# How the number of layers can be chosen to give PtS2 (CdI2 type) a set electron affinity

Our aim is to find the number of layers at which PtS2 (CdI2 type) has an electron affinity of 5.02 eV, within 0.02 eV. To this end we carry out a series of LDA calculations in VASP 6.6.1. The starting point for these calculations was a set of structures already relaxed with PBE+D3(BJ). The calculations, however, can be carried out only at 1, 2, 3 and 5 layers, so any answer has to come from among these settings.

At 5 layers, the first calculation gives a value of 5.21 eV. A value that is too high at an end of the range tells us which way to go, since settings exist on one side only. The next step is 3 layers, and this run gives 5.11 eV.

The direction was right and the step too short, so we continue to 2 layers and find 5.01 eV. Since this is within the tolerance of the target, the search ends at this point.